# Which shear strain between [110] and [001] gives AlP (zinc blende) the band gap we want?

The task is to find the shear strain between [110] and [001] at which AlP (zinc blende) has a band gap of 1.85 eV, within 0.01 eV, using r2SCAN calculations in VASP. Here the choice is restricted: a run can be set up at 0, +0.75, +1.5 and +2.25 %, but nowhere else.

To begin with, a calculation at 0 % yields 1.92 eV. With the first run at a limit of the range and its value too high, the remaining candidates all lie on one side. Trying +1.5 % next gives 1.85 eV. With that, the target of 1.85 eV is met within the tolerance after two runs.